At which biaxial strain in the (001) plane does the maximum zone-centre phonon frequency without LO shift of SiCN2 (Pmn2_1) come to 1127.10 cm⁻¹, within 2.00 cm⁻¹? This is determined by calculations with PBEsol in VASP. The available settings are limited to 0, +1, +2 and +3 %, and no runs are possible in between.

Run 1 at 0 %: 1160.06 cm⁻¹. Setting +1 % was chosen next. The first run, at the end of the available range, had given a value above the target, which leaves only settings on one side. The run with +1 % gives 1149.74 cm⁻¹. The last two runs, joined by a straight line, point to roughly +3.2 %. Run at +3 %: 1126.79 cm⁻¹. The search ends here, since the result is close enough to the target. Total: three runs.